The search covers 10 films that contain iron, looking for a net spin moment per atom of 1.9 μB within 0.1 μB, and each candidate is calculated individually with PBEsol in GPAW.

The table below lists the density of states near the Fermi level for each candidate, taken from earlier calculations.

\begin{tabular}{lrrr}
\hline
candidate & crystal structure & film & DOS within 0.2 eV of the Fermi level (states/eV per atom) \\
\hline
FeNiPt2(110) & Pmmm & 8.6 Å & 1.10 \\
FeNi2Pt(110) & Imma & 8.5 Å & 0.83 \\
Fe4Ni(100) & C2/m & 5.7 Å & 1.07 \\
FeCoNi2(110) & Pmmm & 4.0 Å & 1.02 \\
Fe2Co3Si4(111) & – & 9 Å, Fe at the surface & 0.37 \\
FeCo3(100) & P2/m & 8.4 Å & 1.12 \\
Be2Fe(10-10) & P6\_3/mmc & 3.6 Å & 0.59 \\
Fe2CoRh(110) & P4/mmm & 8.2 Å & 0.75 \\
Fe3Pd(111) & Cu3Au type & 8.5 Å & 1.16 \\
HfFe6Ge6(10-11) & P6/mmm & 7.5 Å & 0.92 \\
\hline
\end{tabular}

In earlier results for films that contain iron, those with a higher density of states near the Fermi level have mostly had a larger net spin moment per atom as well, and this guides the choice here.

1. HfFe6Ge6(10-11) was calculated first and gives a net spin moment per atom of 0.8 μB.
2. As the result lies below the target, the search continues with Fe3Pd(111), where the density of states near the Fermi level is higher at 1.16 states/eV per atom, and obtains 2.1 μB.
3. From a straight line through the last two points, the target should lie at a density of states near the Fermi level of around 1.12 states/eV per atom. FeCo3(100), at 1.12 states/eV per atom, is the closest of those left and gives 1.9 μB.

This crystal fits the requirement, so no further candidates need to be checked.